Finding the biaxial strain in the (0001) plane that gives IrPbAsP (P3m1) a wanted volume per atom

We want the volume per atom of IrPbAsP (P3m1) to come to 24.32 Å³, within 0.05 Å³, by changing the biaxial strain in the (0001) plane. Calculations with PBEsol in VASP show when it does. Keep in mind that runs can be done at -2, -1, 0, +1 and +2 % and nowhere in between.

The first run, at 0 %, gives 23.83 Å³. So far the result is too low. We know that stretching a crystal usually gives it more volume, so we move to +2 % and get 24.32 Å³. That is close enough to 24.32 Å³, so we stop.